# Zn3HgS4 (Pm): adjusting pressure to reach a set lattice parameter a

At what pressure does Zn3HgS4 (Pm) have a lattice parameter a of 6.243 Å, within 0.005 Å? Stillinger-Weber runs in LAMMPS are used to find out. At 0, 1.5, 3, 4.5 and 6 GPa a run is possible, and at no other setting.

A first calculation at 0 GPa returns 6.351 Å. The value so far is too high. Since pressure usually shortens the lattice parameters, the next setting is 1.5 GPa. It gives 6.313 Å.

By a linear estimate, the target lies near 4.3 GPa. The next run uses the nearest setting, 4.5 GPa, and returns 6.264 Å. A straight line through the last two runs reaches the target near 5.8 GPa. The nearest available setting is 6 GPa, which gives 6.246 Å. This lies within the tolerance. Done in four runs.

For reference, the runs in the order they were carried out:

```
pressure (GPa)	a (Å)
0	6.351
1.5	6.313
4.5	6.264
6	6.246
```